We seek the biaxial strain in the (001) plane at which the maximum zone-centre phonon frequency without LO shift of ZnSe (zinc blende) equals 213.6 cm⁻¹ to within 0.9 cm⁻¹. The calculations use PBE as implemented in VASP. Runs are limited to -4.5, -3, -1.5 and 0 %, and no intermediate settings are available.

Starting at 0 %, we obtain 194.6 cm⁻¹.
At the extreme setting used first, the value was too low. Settings on one side are therefore the only ones left, and -1.5 % was tried next. It gave 200.7 cm⁻¹.
A linear estimate from the last two results places the target near -4.7 %. We therefore run at -4.5 %, the closest available setting, and obtain 213.0 cm⁻¹.
The deviation from the target is now within the tolerance. In all, three runs were made.